In-plane stress of ZrCo5RuGe6 (Cmm2) and the biaxial strain in the (010) plane required for a given value

Which biaxial strain in the (010) plane gives ZrCo5RuGe6 (Cmm2) an in-plane stress of −11.7 GPa, to a tolerance of 2.0 GPa? Runs with PBEsol in VASP settle the question. Results can be obtained at -3, -1.5, +1.5 and +3 % and at no other setting.

At −3 %, the starting point, the result is −14.5 GPa. Given that more stretching needs more tensile stress, a value that is too low points towards −1.5 %. The run at that setting gives −6.7 GPa. The search ends without a setting within the tolerance. Neighbouring settings −3 % and −1.5 % give results on either side of −11.7 GPa. Of these, −3 % is closer, with −14.5 GPa. Interpolating linearly places the target at about −2.5 %.